Searching crystals that contain phosphorus for a target Young's modulus

The question here is which of 16 crystals that contain phosphorus has a Young's modulus of 262.95 GPa, within 9.00 GPa. We calculate the Young's modulus one candidate at a time, with MACE-MPA-0 in MACE 0.3.16.

From earlier calculations, the volume per atom of every candidate is already known:

\begin{tabular}{lr}
\hline
candidate & volume per atom (Å³) \\
\hline
K2MnPI (Ima2) & 33.2 \\
Li16TaNbP8O (R3) & 16.0 \\
Cr2PdRuP4 (P-3m1) & 13.2 \\
Sc2PCl3 (P4/mmm) & 23.3 \\
YAl3P2N2 (Cm) & 16.8 \\
Ta2Nb2AsP3 (Cm) & 16.0 \\
In2SbP (P3m1) & 31.2 \\
FeNi2PO6 (R3) & 9.4 \\
BaNi2AsP (Cmme) & 19.4 \\
Al2In2BiP3 (Pm) & 25.9 \\
Na3Bi2PS6 (P-3m1) & 22.7 \\
GaIn2AsP2 (I-4m2) & 25.6 \\
YOs4P12 (Im-3) & 15.5 \\
FeMoSbP (P3m1) & 15.6 \\
AlGa2As2P (C2) & 22.6 \\
Mn3Fe3SbP2 (P-6) & 12.5 \\
\hline
\end{tabular}

The search draws on a trend seen in earlier results for crystals that contain phosphorus: a larger volume per atom mostly comes with a lower Young's modulus. The first candidate is GaIn2AsP2, and its Young's modulus comes out at 73.87 GPa. Since we fell short, the next choice is FeNi2PO6, with a smaller volume per atom of 9.4 Å³. Its result is 256.65 GPa. This crystal meets the target within the tolerance. The search took two runs in total.